The question here is at which share of K replaced by Na the mean nearest-neighbour distance of K5CuSb2 (R-3m) reaches 2.9122 Å, within 0.0100 Å. Calculations with PBEsol in VASP are used to answer it. Calculations are available only at the following settings: 0, 20, 60, 80 and 100 %.

We begin at 60 % and obtain 2.9787 Å. Being above the target, this result calls for a second run to find the trend. At 0 % we obtain 3.1376 Å.

A linear estimate from the last two points puts the target near 85 %, so we run at 80 %, the closest setting, and obtain 2.9453 Å. A straight line through the last two runs reaches the target at about 94 %. The nearest available setting is 100 %, which gives 2.9105 Å. Since this agrees with 2.9122 Å within the tolerance, the search is complete after four runs.